For LiCu2Si (Heusler), the question is which pressure gives a Fermi velocity of 11.225 ×10⁵ m/s within 0.030 ×10⁵ m/s. Each run is an LDA calculation in Quantum ESPRESSO 7.5. The entries for this crystal cover 0, 5, 10, 15 and 20 GPa and no other settings.

First run: 0 GPa, giving 10.949 ×10⁵ m/s.

A value below the target at the end of the range leaves only one direction open. The run with 10 GPa comes next and gives 11.241 ×10⁵ m/s. This satisfies the tolerance. No more settings are tried.